Finding a crystal with a target longitudinal speed of sound among crystals that contain niobium

The aim is to find which of 8 crystals that contain niobium has a longitudinal speed of sound of 6.139 km/s within 0.070 km/s. Calculations with PET-OMat-S in UPET treat the candidates one after the other.

Earlier calculations give the following values of volume per atom for the candidates.

```
candidate   structure  volume per atom (Å³)
TaNb2PdSi4         Pm                 15.57
Nb3CN2          P-6m2                 11.33
TaNbMoC3         Imm2                 11.05
NbW3C2N2         Pmm2                 10.68
Hf2NbAlO8        Cmm2                 11.73
Hf3NbO8          P2/m                 12.62
TaNbMo2P4        Pmm2                 15.28
NbMnAs2         P-3m1                 16.97
```

The choice of candidates follows a trend seen in earlier results for crystals that contain niobium. In these, a larger volume per atom usually comes with a lower longitudinal speed of sound.

For TaNbMo2P4, the first candidate, the calculation gives 6.675 km/s. This is too high, so we turn to a crystal with a larger volume per atom: NbMnAs2, with a volume per atom of 16.97 Å³, gives 5.198 km/s. A linear estimate from the last two results places the target near a volume per atom of 15.89 Å³. The nearest remaining candidate, TaNb2PdSi4 with 15.57 Å³, yields 5.480 km/s. The search ends here without a match. Taken together with the rule that guides the search, the results so far place the wanted crystal at a volume per atom between 15.28 Å³ and 15.57 Å³, yet none of the untried candidates lies in that range. The closest result is that of TaNbMo2P4, with 6.675 km/s.